Target: a band gap of 4.049 eV for ZnS (wurtzite), within 0.009 eV. The setting varied is thickness of a film with (10-10) faces, and the band gap is calculated with PBE0@PBE using GPAW. Prior to the calculations, each structure was relaxed with PBE. Only the following settings can be checked: 6.7, 10, 13.3 and 16.7 Å.

Run 1 was made at 16.7 Å and gave 4.029 eV. The first run used the setting at one end of the range, and its value came out too low. Only settings on one side remain, so 13.3 Å is next. It gives 4.054 eV. This lies within tolerance of the target of 4.049 eV, and the search ends after two runs.